The question addressed here is at which biaxial strain in the (11-20) plane the volume per atom of TaNbCN (P3m1) comes to 13.214 Å³, allowing a deviation of 0.020 Å³. Calculations with PBEsol, run in VASP, are used to answer it. The settings available for runs are -2.4, -1.2, 0, +1.2 and +2.4 %, and each run uses exactly one of them.

Starting at +1.2 %, the value obtained is 13.440 Å³. The result up to here was too high. Given that stretching a crystal usually gives it more volume, the appropriate next setting was -1.2 %, and it gave 13.276 Å³. Drawing a straight line through the two most recent results puts the target at about -2.1 %. The closest setting that can be used is -2.4 %, which gives 13.223 Å³. This is within the tolerance of the target, so the search ended here after three runs.